Effect of biaxial strain in the (010) plane on the volume per atom of CoPt3Si4 (P2_1/m)

The question is which biaxial strain in the (010) plane brings the volume per atom of CoPt3Si4 (P2_1/m) to 14.047 Å³, within 0.020 Å³. It is answered with PBEsol in VASP. Values are available at 0, +1, +2 and +3 %. Other settings have no entries.

The first run, at 0 %, gives 13.982 Å³.
So far the result is too low. We know that stretching a crystal usually gives it more volume. This points to +2 %, which gives 14.207 Å³.
The last two runs give a linear estimate of about +0.6 %. The next run is at +1 %, the nearest available setting. It gives 14.100 Å³.
No available setting works. 0 % gives a result on one side of 14.047 Å³ and +1 % on the other. They are neighbours. Both miss the tolerance. The nearest result is 14.100 Å³, from +1 %. Interpolating between the two gives about +0.6 %.